## The strain along [0001] under uniaxial stress at which AuSn (NiAs type) reaches a target maximum zone-centre phonon frequency without LO shift

For AuSn (NiAs type), we search for the strain along [0001] under uniaxial stress that gives a maximum zone-centre phonon frequency without LO shift of 159.27 cm⁻¹ within 0.90 cm⁻¹. The calculations use PBEsol in the unnamed plane-wave code. The available settings are -1, -0.5, 0, +0.5 and +1 %, and no others.

The search begins at 0 %, where the result is 163.31 cm⁻¹.

To find the direction from a value that is too high, we add a run at +0.5 %, which yields 158.79 cm⁻¹.

With this value inside the tolerance, no further run is needed.